Screening crystals of space group P3m1 for a given maximum zone-centre phonon frequency without LO shift

Which of 12 crystals of space group P3m1 has a maximum zone-centre phonon frequency without LO shift of 176 cm⁻¹, within 30 cm⁻¹? We answer this by calculating the maximum zone-centre phonon frequency without LO shift of one candidate after another with PET-OMat-S in UPET.

The candidates and their known mean atomic mass are as follows.

```
candidate    mean atomic mass (u)
YGaN2                       46.66
RbLiS2                      39.13
Cd2Hg2Te3Se                135.97
Mn2TeS                      67.38
TiCoNiSi6                   37.11
MnFe2Co7                    57.92
TiVSnC                      57.38
Si5SnC6                     27.60
CoCuPt                     105.85
Al6Sb3As2P                  59.00
ZrCr3CN3                    37.66
TaSi5SnC5                   41.68
```

The choice of candidates follows a trend from earlier results for crystals of space group P3m1: a higher mean atomic mass mostly comes with a lower maximum zone-centre phonon frequency without LO shift.

The calculation begins with TiVSnC and yields 668 cm⁻¹. This is above the target, so a crystal with a higher mean atomic mass is next: CoCuPt, with 105.85 u. It gives 253 cm⁻¹. Since the result exceeds the target, the next candidate has a higher mean atomic mass. This is Cd2Hg2Te3Se (135.97 u), which gives 155 cm⁻¹. It is the crystal that was looked for, and the search ends here.